**Finding the biaxial strain in the (001) plane at which YNiBi (half-Heusler) reaches a given in-plane stress**

The question is at which biaxial strain in the (001) plane the in-plane stress of YNiBi (half-Heusler) reaches -2.3 GPa, within 0.4 GPa. I answered it with optB88-vdW calculations in SIESTA. Settings other than -2, -1, +1 and +2 % cannot be run.

Run one, at +2 %: 3.6 GPa. The value so far is too high. Since more stretching needs more tensile stress, the next run was +1 %, which gave 1.9 GPa. Still short of the target in the right direction. A run at -2 %, further on, gives -4.4 GPa. The last two runs give a linear estimate of about -1.0 %. The next run is at -1 %, the nearest setting, and gives -2.1 GPa. The result is within the tolerance. The search is finished after four runs.